The aim is to find the biaxial strain in its plane at which the work function of HfSnTe2Se2 (single layer) reaches 5.553 eV, within 0.020 eV. Calculations with PBE in GPAW are used to answer this. Only the settings 0, +1.2, +2.4 and +4.8 % were available for the runs.

A first calculation at 0 % returns 5.372 eV. The opening run sat at one end of the available settings, and the value it produced was too low. The remaining candidates all lie on one side, so +1.2 % comes next. Its result is 5.473 eV.

From the last two runs, a linear estimate puts the target at about +2.2 %. The closest setting available is +2.4 %, and there the result is 5.562 eV. Since this falls within the tolerance, the search is finished.

The table below lists all runs described above, in the order in which they were made.

\begin{tabular}{lr}
\hline
strain (\%) & work function (eV) \\
\hline
0 & 5.372 \\
1.2 & 5.473 \\
2.4 & 5.562 \\
\hline
\end{tabular}